At which share of Si replaced by Ge does the lattice parameter a of Pd2Si (P-62m) come to 6.723 Å, within 0.010 Å? This is determined by calculations with AM05 in VASP 6.6.1. The search is confined to 0, 33.3, 66.7 and 100 %, since runs are possible at these settings only.

At 33.3 %, the first calculation yields 6.540 Å.

Too low. With one point the trend is unknown, so 66.7 % is tried next, giving 6.637 Å.

A straight line through the last two runs reaches the target at about 96 %. The nearest available setting, 100 %, gives 6.722 Å.

This agrees with the target within tolerance, which ends the search.